Identification of a crystal with a prescribed volume per atom among crystals of four elements

Calculations with MACE-MPA-0 in MACE 0.3.16 are used to find, among 17 crystals of four elements, a crystal whose volume per atom equals 13.642 Å³ to within 0.500 Å³. Only one candidate is calculated at a time. For all candidates, the mean atomic mass is available beforehand. The values are listed below.

```
candidate    structure  mean atomic mass (u)
CaEuTi2O6       P4/mmm                  38.4
CuPd3Sn2Bi2       Pmm2                 129.8
LaYH6O6            P-6                  23.6
TaVWC3            Imm2                  75.3
SiGe2SnO8         Pmmm                  35.0
Ga2InAsN2        I-4m2                  59.5
Hf2TiTaO8           P2                  59.5
NaCa2Ta3O10     P4/mmm                  50.4
HfTiMoN3          I4mm                  60.7
Sr2HfTiO6       P4/mcc                  49.8
TaAlGe2O6       P4/mmm                  44.9
ScAl2BiO6          R32                  40.4
ZrHfTi2O8         Amm2                  41.1
BaSrTa2O6         Amm2                  68.3
TaIrWMo          F-43m                 163.2
Zn4Te2SeS           Pm                  78.5
HfTiTa2O8         C222                  59.7
```

Earlier results for crystals of four elements show that those with a higher mean atomic mass mostly have a larger volume per atom. This was used to guide the choice of candidates.

1. The first candidate is CuPd3Sn2Bi2, for which a volume per atom of 21.750 Å³ is obtained.
2. Since the value is too high, the search moves to a lower mean atomic mass. For HfTiMoN3, with 60.7 u, 10.716 Å³ is obtained.
3. Assuming a linear relation between the last two points, the target corresponds to a mean atomic mass of roughly 79.0 u. Among the candidates left, Zn4Te2SeS is closest at 78.5 u, and it yields 25.697 Å³.
4. A linear estimate from the two most recent results points to a mean atomic mass of about 64.2 u. The nearest remaining candidate is BaSrTa2O6, with 68.3 u, for which 13.873 Å³ is obtained.

This crystal is thus the one sought, and no further candidates were calculated. In total, four runs were made.